## Pressure needed to reach a target Fermi velocity for MgIrP2 (R3m)

Using SIESTA with PBE, we look for the pressure at which the Fermi velocity of MgIrP2 (R3m) comes to 5.322 ×10⁵ m/s, to within 0.010 ×10⁵ m/s. Runs are possible only at 0, 1, 2 and 3 GPa.

First run: 0 GPa, giving 5.106 ×10⁵ m/s.
With the first run at a limit of the range and its value too low, the remaining choices all lie on one side. The run at 1 GPa yields 5.181 ×10⁵ m/s.
Following a straight line through the last two runs leads to about 2.9 GPa. At 3 GPa, nearest to that, the result is 5.319 ×10⁵ m/s.
This falls within the tolerance, so the search for 5.322 ×10⁵ m/s ends with three runs.